**Exercise: the biaxial strain in the (010) plane that gives SiSn3O8 (Pmmm) a chosen minimum direct gap**

The minimum direct gap of SiSn3O8 (Pmmm) is to reach 2.5 eV, within 0.1 eV, by a suitable choice of biaxial strain in the (010) plane. Calculations with HSEsol in the unnamed plane-wave code find it. A separate method, PBE, was used to relax the structures first. The search is restricted to -2, -1, 0, +1 and +2 %, since no other settings can be run.

We begin at +1 % and obtain 2.3 eV. This is too low, and one run cannot show which way to go, so a second run is made at −1 %. It gives 2.7 eV. A linear estimate gives about 0.0 %. The nearest setting that can be run is 0 %. It gives 2.5 eV. The result meets the target 2.5 eV within the tolerance, so no further run is needed.